### Search over strain along [010] under uniaxial stress for a target density of LiGaCl4 (C2/m)

The aim was to find the strain along [010] under uniaxial stress that brings the density of LiGaCl4 (C2/m) to 2.850 g/cm³, within 0.005 g/cm³. I calculated it with PET-OMat-S+D3(BJ) in UPET 0.3.1. The answer has to come from runs at -3, -1.5, 0, +1.5 and +3 %, as I cannot run at any other setting.

I started at +3 %, which gives 2.830 g/cm³. So far the value is too low. Since stretching a crystal usually lowers its density, I moved to +1.5 %, which gives 2.853 g/cm³. I accepted this value, since it lies within the tolerance, and made no further runs. An interpolation between the runs gives about +1.70 % for exactly 2.850 g/cm³.